### Locating the strain along [0001] under uniaxial stress at which WSi2 (P6_222) attains a prescribed mean nearest-neighbour distance

For WSi2 (P6_222), the aim is to find the strain along [0001] under uniaxial stress at which the mean nearest-neighbour distance comes to 2.565 Å within 0.002 Å. Calculations with LDA, carried out in Quantum ESPRESSO, settle the matter. The search is confined to the settings -1, 0, +1 and +2 %, since these are the only ones at which a run can be made.

A first calculation at +2 % yields 2.579 Å. It is known that stretching a crystal usually moves its atoms apart. With the current value too high, this fixes the side on which the search must continue, and the run with +1 % returned 2.564 Å. This lies within the tolerance, and the search ends here.